## Tuning the mean nearest-neighbour distance of YSc3InN5 (Imm2) through the pressure

The question here is at which pressure the mean nearest-neighbour distance of YSc3InN5 (Imm2) reaches 2.2568 Å, within 0.0030 Å, and we answer it with PBE calculations in CP2K. We're limited here, because the only settings available for a run are 0, 5, 10 and 15 GPa.

First we try 0 GPa. That gives 2.2770 Å.

What we have so far is too high. Physics helps here: pressure usually brings the atoms closer together. Following that, the next setting is 5 GPa, and it gives 2.2584 Å.

This lands close enough to 2.2568 Å, so we are done after two runs.